## Searching crystals that contain silicon for a chosen volume per atom

To find a crystal with a volume per atom of 20.2 Å³, within 1.0 Å³, among 11 crystals that contain silicon, we calculate the volume per atom of the candidates one by one, with PBE in VASP.

For every candidate we already have the mean atomic mass, and the table gives it.

```
candidate         mean atomic mass (u)
AgSiBr6 (Fm-3m)                     77
Ba3Si2 (P-3m1)                      94
Si2Bi2S (I4/mmm)                   101
Si2Ge3 (P4mm)                       55
LiSi2C2 (Cm)                        17
HoSiI4 (P-6m2)                     117
TaSi2 (R-3m)                        79
Si2GeP3 (P4/mmm)                    37
Si2N (I4/mmm)                       23
BaY3Si (Pm-3m)                      86
Si7B (P-6m2)                        26
```

In earlier results for crystals that contain silicon, the mean atomic mass and the volume per atom mostly rise together: a higher mean atomic mass tends to come with a larger volume per atom. This informs which candidate we take.

First we calculate BaY3Si and obtain 35.6 Å³. We are above the target, so we move to a lower mean atomic mass and take Si2GeP3 (37 u). The result is 15.5 Å³. If we draw a straight line through the last two results, the target falls at a mean atomic mass of roughly 48 u. The closest candidate left is Si2Ge3, at 55 u, which yields 21.5 Å³. Here the search comes to an end, and without a result. What the computations and the guiding rule tell us is that the mean atomic mass of the wanted crystal lies between 37 u and 55 u. None of the candidates still untried sits in that range. For reference, the closest we got was 21.5 Å³, for Si2Ge3, across three runs in total.